Biaxial strain in the (110) plane as a means of setting the phonon-limited electron mobility at 300 K of SiC (zinc blende)

At which biaxial strain in the (110) plane does the phonon-limited electron mobility at 300 K of SiC (zinc blende) come to 1422 cm²/(V s), to within 30 cm²/(V s)? Calculations with PBEsol in Quantum ESPRESSO are used to answer this. For the mobility, the bands were fitted to HSE06 in VASP, and the electron–phonon couplings come from a GGA in Quantum ESPRESSO. Calculations are available only at the following settings: 0, +1.5, +3 and +4.5 %.

The initial setting is 0 %, and the corresponding result is 2053 cm²/(V s). At the extreme setting used first, the value was too high. This leaves only the settings on one side to be tried. The run at +3 % gives 1717 cm²/(V s). Linear estimation from the two latest results suggests a setting of about +5.6 %. The nearest one available, +4.5 %, returns 1416 cm²/(V s). The result is within the tolerance, so no further run is needed. In total, three runs were made.